The target is a minimum direct gap of 1.24 eV, with a tolerance of 0.10 eV. There are 11 crystals that contain germanium to choose from. Each minimum direct gap comes from an LDA calculation in FLEUR. Geometries were taken from an r2SCAN relaxation done beforehand. Each candidate has a known mean atomic mass. These values are listed here.

| candidate | structure | mean atomic mass (u) |
|---|---|---|
| HfGeO4 | P-4m2 | 52.52 |
| SiGe3O8 | P2/m | 31.16 |
| BaGeF6 | R-3m | 40.49 |
| Si7Ge | P-43m | 33.65 |
| HfGeO3 | cubic perovskite | 59.82 |
| ZrHfGe2O8 | P2 | 45.25 |
| Si3GeO8 | Cmmm | 23.74 |
| Si3GeO8 | C2/m | 23.74 |
| CsGeCl3 | cubic perovskite | 62.38 |
| Ge3TeSeS | P3m1 | 76.09 |
| SiGeSn2O8 | C2/m | 38.84 |

Earlier results for crystals that contain germanium show a trend. Those with a higher mean atomic mass mostly have a smaller minimum direct gap. This trend guides the choice of candidates.

For Si3GeO8 (Cmmm), the first candidate, the minimum direct gap is 3.95 eV. The value exceeds the target. The search moves to a higher mean atomic mass. HfGeO4 has 52.52 u and gives 1.18 eV. The search is complete after two runs. This crystal meets the target.